The task is to find the biaxial strain in the (0001) plane at which the strain normal to the plane of WMoSiC (P3m1) reaches -1.31 %, within 0.10 %, using PBE calculations in VASP. Runs are possible at -2, -1, +1 and +2 % only, so the answer has to be one of these settings.

The first run, at +1 %, gives -0.65 %. It is known that a crystal that is stretched in a plane usually gets thinner across it. With the current value too high, this points to +2 %, and the result there is -1.32 %. That result lies close enough to -1.31 %, so no further run is needed.